Task: find the biaxial strain in the (0001) plane at which ZnGeO3 (R-3) has an electronic permittivity of 3.96 ± 0.01, using r2SCAN in the unnamed plane-wave code. The available settings are -2.4, -1.2, 0, +1.2 and +2.4 %, and no others.

Starting point: 0 %, giving 4.01. The result is above the target, and the direction to move is not yet known. A run at +1.2 % gives 4.07. The linear estimate from the last two runs is about -1.0 %, so the next run is at -1.2 %, the closest available setting: 3.96. That meets the target 3.96 within the tolerance. Search complete after three runs.